### Finding the biaxial strain in the (0001) plane at which Mg2AsCl (R3m) reaches a set strain normal to the plane

Problem: at which biaxial strain in the (0001) plane does the strain normal to the plane of Mg2AsCl (R3m) reach -2.8 %, within 0.3 %? Calculations with PET-OMat-S+D3(BJ) in UPET 0.3.1 answer this. At settings other than -3, -1.5, +1.5 and +3 %, no runs are possible.

Starting at -3 %, the result is 3.8 %. The value so far is too high. Since a crystal that is stretched in a plane usually gets thinner across it, the next setting is +1.5 %, which gives -1.6 %. Drawing a straight line through the last two results puts the target at about +2.5 %, so +3 % is run next and gives -2.8 %. Since this lies within the tolerance of the target value, no further runs are needed.